### Adjusting the strain along [010] under uniaxial stress to set the volume per atom of TiCrCN (Cm)

The aim was to find the strain along [010] under uniaxial stress that brings the volume per atom of TiCrCN (Cm) to 9.78 Å³, within a tolerance of 0.01 Å³, on the basis of LAK calculations carried out in VASP. Runs can be carried out only at 0, +1.2, +2.4 and +3.6 %, with no intermediate settings.

The first run, at 0 %, gives 9.71 Å³. It is known that stretching a crystal usually gives it more volume. As the value reached so far is too low, the search moves to the side this points to, where +1.2 % gives 9.78 Å³. This value is within the tolerance, so the search ends after two runs.